### A crystal with a set work function, sought among films that contain zinc

Using PBE in VASP, we calculate the work function of one candidate after another from 10 films that contain zinc until one comes within 0.070 eV of 4.312 eV.

Previous calculations provide the mean nearest-neighbour distance of each candidate, and the table below gathers them together.

```
candidate      crystal structure                     film  mean nearest-neighbour distance (Å)
Zn2Cu3(001)                 Immm                    6.7 Å                                 2.53
Mg2Zn(001)                  C2/c                    5.0 Å                                 2.94
Ca2ZnPt(010)                Amm2                    6.3 Å                                 2.76
Li2Zn3Cd(111)                  –  11 Å, Cd at the surface                                 2.66
MgZnO2(010)                 Cmmm                   11.8 Å                                 1.93
ZnNiCuPt(110)               Pmm2                    6.5 Å                                 2.57
Li3ZnAg2(001)                  –   9 Å, Zn at the surface                                 2.70
ZnFeCo2(110)              P4/mmm                    8.1 Å                                 2.41
Zn2CuAg(110)              P4/mmm                    4.3 Å                                 2.61
ZnPd2(010)                  Pnma                    4.2 Å                                 2.60
```

The choice is guided by earlier results for films that contain zinc, in which those with a larger mean nearest-neighbour distance mostly have a smaller work function.

We start with ZnNiCuPt(110). Its work function is 4.986 eV. As the result lies above the target, the next choice is Ca2ZnPt(010), with a larger mean nearest-neighbour distance of 2.76 Å. It gives 3.310 eV. From the last two results, a straight line suggests a mean nearest-neighbour distance of about 2.65 Å. The remaining candidate closest to this is Li2Zn3Cd(111) (2.66 Å), giving 3.936 eV. Assuming a straight line through the last two results gives an estimated mean nearest-neighbour distance of 2.60 Å. Of the candidates still open, ZnPd2(010), with 2.60 Å, is closest. It gives 4.715 eV. That is too high, so the next candidate is a crystal with a larger mean nearest-neighbour distance: Zn2CuAg(110), whose mean nearest-neighbour distance is 2.61 Å. It gives 4.294 eV. That matches the target, 4.312 eV, and the search ends here.